This part asks at which share of Cr replaced by Mo the lattice parameter c of CrB4 (Immm) comes to 5.7061 Å, with a tolerance of 0.0200 Å. To answer this, calculations were run with SevenNet-0 in SevenNet 0.13.0. Calculations can only be carried out at the following settings: 0, 33.3, 66.7 and 100 %.

Starting at 0 %, the calculated value is 5.4894 Å. Since the first result was too low and it came from the setting at the very end of the range, the search had to move in the only direction left. This led to 66.7 %, which gave 5.7077 Å. Since this lies within the tolerance, no further runs are needed. If the runs are interpolated, the setting for exactly 5.7061 Å comes out as about 66.2 %.